Tuning the band gap of LiTa2AgO6 (Cmmm) by pressure

The aim is to find the pressure at which the band gap of LiTa2AgO6 (Cmmm) reaches 1.637 eV, within 0.007 eV. This is determined from vdW-DF calculations in SIESTA. Geometries come from a prior relaxation with PBE. Results can be obtained for 0, 2, 4 and 6 GPa, and for no setting in between or beyond.

At 0 GPa, the first calculation gives 1.696 eV. The first run used the setting at one end of the range. Its value was too high. Only settings on one side are left, so 2 GPa is next. It gives 1.641 eV. This meets the target within the tolerance. The search ends after two runs.